Here the question is at what biaxial strain in the (001) plane the volume per atom of Zn4Cd2Te3S3 (Cm) comes to 27.175 Å³ within 0.050 Å³, and it is answered by PBE calculations run in the unnamed code. Only the settings 0, +1, +2 and +3 % were accessible in the calculations.

Starting at 0 %, the calculation yields 26.515 Å³. It is known that stretching a crystal usually gives it more volume. With the current value too low, +2 % is chosen next and yields 27.018 Å³. A straight line through the last two runs reaches the target at about +2.6 %. The nearest available setting is +3 %, which gives 27.262 Å³. No available setting meets the target. Between the neighbouring settings +2 % and +3 % the results bracket 27.175 Å³, but both lie outside the tolerance. Linear interpolation gives about +2.6 % for the target, and the closest result is that of +3 %, at 27.262 Å³.